Aim of this experiment: find the share of Pb replaced by Mg that brings the lattice parameter a of PbS (rock salt) to 5.155 Å (tolerance 0.040 Å). Method: PBEsol, as implemented in VASP 6.6.1. In this protocol, the allowed settings are fixed to 0, 25, 50, 75 and 100 %. Intermediate settings cannot be run.

We begin with 75 %, which yields 5.431 Å.
The value is above the target. A single run does not show the direction, so we try 25 % next and obtain 5.778 Å.
Wrong direction. A run on the other side, at 100 %, gives 5.178 Å.
The result is within the tolerance, which completes the search. In total we made three runs.